Question: at which thickness of a film with (11-20) faces does the surface energy of MgSiN2 (P3m1) reach 1.302 J/m², within 0.020 J/m²? I answer it with PBE calculations in SIESTA. The settings available to me are 4.7, 6.2, 7.8 and 9.3 Å, and no others.

At 6.2 Å the first run gives 1.020 J/m². Too low, and the direction is unknown after one run. Second run at 7.8 Å: 0.972 J/m². Wrong direction. Next run at 4.7 Å, on the other side: 1.303 J/m². That is inside the tolerance, and I need no further runs.